## Searching crystals of 5 elements for a target band gap

Target: a band gap of 3.5 eV, within 0.1 eV, among 11 crystals of 5 elements. Candidates were calculated one by one with PBEsol0 in VASP. The geometries used here come from an earlier relaxation with PBE.

Known values of the mean atomic mass for the candidates are as follows.

| candidate | mean atomic mass (u) |
|---|---|
| Al3Ga3Sb3As2P (P31c) | 69.7 |
| Al5GaIn2As6N2 (Cm) | 57.0 |
| Sc2AlGaIn2N6 (Cm) | 41.7 |
| AlGaIn6Sb4As4 (Pm) | 98.3 |
| BaSr3Sc2Nb2O12 (P4mm) | 43.4 |
| Hf4As2BrClO4 (P1) | 86.9 |
| Sn2Pb4TeSeS4 (Amm2) | 116.8 |
| Al4Ga2Sb4AsP (P3m1) | 70.0 |
| ZnCd2HgSe2S2 (R3m) | 89.1 |
| Al3Ga3Sb3As2P (P31m) | 69.7 |
| SrZrTiPbO6 (Pm) | 53.0 |

Among earlier results for crystals of 5 elements, those with a higher mean atomic mass mostly have a smaller band gap, which guides the choice here.

Starting with Al5GaIn2As6N2, we obtain 1.2 eV. Too low. A lower mean atomic mass should help, so BaSr3Sc2Nb2O12 (43.4 u) comes next, giving 2.8 eV. That is too low, so next is a crystal with a lower mean atomic mass: Sc2AlGaIn2N6, at 41.7 u. It gives 3.5 eV. This meets the target of 3.5 eV, so it is the crystal in question.